Which of 10 crystals of space group P31m has a static permittivity of 8, within 1? The static permittivity is calculated for one candidate at a time with PBE in VASP 6.6.1.

Earlier calculations give the band gap of each candidate, as listed below.

```
candidate   band gap (eV)
Al3Ga2InP6          1.554
Al5InAs6            1.336
ZnBe5O6             4.905
Al6As5P             1.767
Si5GeC6             2.380
Li3Al2GaO6          1.367
Al3Ga2InN6          2.019
Al5InN6             2.929
Si5PbC6             2.014
ZrSi5C6             1.317
```

The choice is guided by a trend seen in earlier results for crystals of space group P31m: those with a larger band gap mostly show a lower static permittivity.

For the first candidate, Si5PbC6, the result is 13. To bring the value down, a crystal with a larger band gap is chosen: ZnBe5O6, at 4.905 eV. It gives 8. Since the value is within the tolerance, this crystal is the answer, and no further crystals need to be checked.